## Finding the biaxial strain in the (11-20) plane at which TaNbN2 (P-3m1) has the mean nearest-neighbour distance we want

Here is the question. At which biaxial strain in the (11-20) plane does the mean nearest-neighbour distance of TaNbN2 (P-3m1) reach 2.2373 Å, within 0.0010 Å? We answer it with r2SCAN calculations in VASP 6.6.1. There are runs at -0.75, 0, +0.75 and +1.5 %. Those are the only settings we can use.

At 0 %, the first run gives 2.2242 Å.

The value came out too low. What we know is that stretching a crystal usually moves its atoms apart. So +1.5 % is the sensible next step. It gives 2.2370 Å.

That is close enough to the target. The search took two runs.